# GaInCu2S4 (I-42m): change in volume per atom against pressure

The question is what pressure brings the change in volume per atom of GaInCu2S4 (I-42m) to −2.541 %, give or take 0.200 %. It is settled by HSE06 calculations in VASP. No setting other than 1.5, 3, 4.5 and 6 GPa can be run.

At 3 GPa, the first calculation gives −4.247 %. The value is below the target. With only one run the direction is unclear, so 1.5 GPa is tried next, giving −2.614 %. The result is within the tolerance. The search is complete after two runs.